This section looks for one among 12 crystals that contain cadmium with a volume per atom of 26.6 Å³, within 0.6 Å³. Candidates are calculated one at a time with HSE06 in the unnamed code. The table below lists the mean atomic mass of each candidate. These values are already known.

```
candidate   structure  mean atomic mass (u)
CdSnS2         P4/mmm                 73.81
Cd4CuPt        P4/mmm                118.04
CdPb2SeS2       P-3m1                111.65
Cd3Hg2SeS4      I-4m2                 94.56
MgCdS2             Cm                 50.21
Cd2SiO4        I4/mmm                 45.27
Y2CdSiO6          R-3                 41.43
CdPbSe2        P4/mmm                119.39
Cd6SeS5         P-62m                 76.14
GaCdCuS3           Cm                 56.98
MgCd5S6            Cm                 64.89
CdGeN2         Pna2_1                 53.26
```

Earlier work on crystals that contain cadmium gives a rule. A higher mean atomic mass mostly means a larger volume per atom. The search follows this rule.

The search starts with CdGeN2. It gives 13.1 Å³. This lies below the target. A crystal with a higher mean atomic mass is tried next: CdPbSe2, at 119.39 u. The result is 26.3 Å³. That matches the target. No further crystal needs to be checked.